Setting the mean nearest-neighbour distance of MgZnO2 (Pmn2_1) through the thickness of a film with (100) faces

To find the thickness of a film with (100) faces for which the mean nearest-neighbour distance of MgZnO2 (Pmn2_1) is 1.9261 Å (within 0.0010 Å), I ran a series of PET-OMAD-S calculations in UPET 0.3.1. Only 5, 6.6, 8.3 and 9.9 Å can be used as settings.

A first run at 5 Å results in 1.9009 Å. The value from the first run, taken at an end of the range, was too low. The settings left to try all lie on the same side of it. Of these, 8.3 Å is next, with a result of 1.9210 Å. The last step went in the right direction but not far enough, so I continued to 9.9 Å. It gives 1.9265 Å. That is close enough to the target of 1.9261 Å, and no further runs were needed.

The table below lists all runs described above, in the order in which I carried them out.

| thickness (Å) | mean nearest-neighbour distance (Å) |
|---|---|
| 5 | 1.9009 |
| 8.3 | 1.9210 |
| 9.9 | 1.9265 |